This section looks at the density of VAlFe2 (Heusler). We look for the biaxial strain in the (001) plane where it equals 7.118 g/cm³, within 0.010 g/cm³. All runs use PBEsol in VASP 6.6.1. The runs are limited to -1, -0.5, 0, +0.5 and +1 %.

We start at 0 %. The result is 7.022 g/cm³. It is known that stretching a crystal usually lowers its density. The current value is too low, so the next setting was −1 %. This run gave 7.118 g/cm³. This is within the tolerance, and the search is finished.